## Selection of films with (110) faces by ionisation energy

Calculations with PBEsol in Quantum ESPRESSO 7.5 are used to search 15 films with (110) faces for an ionisation energy of 5.18 eV, within 0.09 eV. One candidate is calculated at a time. Prior to these calculations, all structures were relaxed with PBE. The following table summarises the band gap of the candidates, taken from earlier calculations.

```
candidate       crystal structure                     film  band gap (eV)
In3SbP2(110)                    –  13 Å, Sb at the surface           0.34
PbSe(110)               rock salt                   13.1 Å           0.90
LiAgF2(110)                 I-42d                    9.2 Å           1.78
InP(110)              zinc blende                   12.6 Å           0.96
CsH(110)                CsCl type                   10.9 Å           2.14
GaSb(110)                       –  13 Å, Sb at the surface           0.37
BN(110)               zinc blende                   11.5 Å           2.39
InCuSe2(110)                I-42d                    6.2 Å           0.79
Y2Si2O7(110)                 C2/m                   16.3 Å           4.21
HgSe(110)             zinc blende                    6.6 Å           0.62
MgSiN2(110)                 I-42d                    9.8 Å           2.57
SiO2(110)                     I-4                   18.8 Å           3.80
Cd5Te3S2(110)                   –   12 Å, S at the surface           0.74
In2Se3(110)                  Imm2                   11.6 Å           1.19
Mg2ZnCdO4(110)               P4mm                   11.1 Å           0.87
```

Earlier results for films with (110) faces show that those with a larger band gap mostly have a higher ionisation energy. This guides the choice of the next candidate.

The first candidate is Mg2ZnCdO4(110), whose ionisation energy comes out as 4.78 eV.

To raise the result, the next crystal has a larger band gap: In2Se3(110), at 1.19 eV. Its calculation gives 6.03 eV.

A linear estimate from the last two results places the target near a band gap of 0.97 eV. The closest remaining candidate is InP(110), at 0.96 eV. Its result is 5.20 eV.

This crystal meets the target of 5.18 eV within the tolerance and is the one sought.